Si2N2O (Cmc2_1): longitudinal speed of sound as controlled by share of Si replaced by Ge

Target: a longitudinal speed of sound of 9.665 km/s ± 0.200 km/s for Si2N2O (Cmc2_1). The setting varied is share of Si replaced by Ge, and each run is a MACE-MPA-0 calculation in MACE. The available settings are limited to 0, 25, 50, 75 and 100 %.

Starting at 25 %, the value obtained is 8.242 km/s.

This is too low, and a single run does not show which direction to take, so a second run is made at 0 %. It gives 9.620 km/s.

This meets the target within the tolerance, and the search finished after two runs.